**What thickness of a film with (11-20) faces gives GaTlAsP (P3m1) the mean nearest-neighbour distance we want?**

At which thickness of a film with (11-20) faces does the mean nearest-neighbour distance of GaTlAsP (P3m1) reach 2.4404 Å, give or take 0.0008 Å? Calculations with PET-OMAD-S in UPET 0.3.1 can answer that. The choice is limited to the settings that can actually be calculated, namely 4.1, 6.1, 8.2 and 10.2 Å.

We start at 4.1 Å and get 2.3967 Å. The opening run sat at one end of the range of settings, and its value was too low. With only one direction left to explore, we move to 8.2 Å, which produces 2.4420 Å.

Since the runs at 4.1 Å and 8.2 Å bracket the target, we try 6.1 Å, which lies between them, and get 2.4400 Å. At 6.1 Å the value is 2.4400 Å, close enough to 2.4404 Å. The search took three runs.